**The pressure that gives TiCu (P4/nmm) a chosen lattice parameter a**

We seek the pressure for which the lattice parameter a of TiCu (P4/nmm) equals 3.1190 Å within 0.0020 Å. The calculations are done with PBE using CP2K 2026.2. Calculations could be carried out at 0, 1.5, 3, 4.5 and 6 GPa and at no other settings.

We begin at 0 GPa. The result is 3.1329 Å. The value obtained so far is too high. Since pressure usually shortens the lattice parameters, the search moves to 3 GPa. This run gives 3.1069 Å. By a linear estimate, the target lies at roughly 1.6 GPa. The run is made at 1.5 GPa, the nearest available setting. It returns 3.1192 Å. The result is within the tolerance. No further runs are needed.